The aim is to find, among 14 crystals of three elements, one with a formation energy of -2.421 eV/atom to within 0.060 eV/atom. Each candidate was calculated in turn with SevenNet-0+D3(BJ) in SevenNet 0.13.0. The table gives the volume per atom of each candidate, taken from earlier calculations.

```
candidate  structure  volume per atom (Å³)
Sc5InN6         C2/m                 11.35
LiBF4           Cmcm                 10.54
Ge3CO8            C2                 12.35
LiBiO2         P-6m2                 15.47
ZnSnN2           R3m                 13.73
GeSnO4          Pmmm                 11.06
ZrTi3S8           Cm                 19.71
Ca2NCl         P-3m1                 18.77
MgZn2O3         P2/m                  9.76
Ga3InO6           Pc                 10.30
LiAsO2          P3m1                 12.68
LiTaO2      P6_3/mmc                  9.45
MgSiO3          Pnma                  8.13
LaScO3        I4/mcm                 13.14
```

For crystals of three elements, earlier results show that a larger volume per atom mostly goes with a higher formation energy. The choice of candidate follows this.

The search starts with GeSnO4, giving -1.711 eV/atom. Too high. A smaller volume per atom should help, so MgSiO3 (8.13 Å³) comes next, giving -2.771 eV/atom. From the last two runs, a linear estimate points to a volume per atom of about 9.10 Å³. LiTaO2, with 9.45 Å³, is closest among the rest and yields -2.421 eV/atom. This crystal matches the target of -2.421 eV/atom, and the search stops.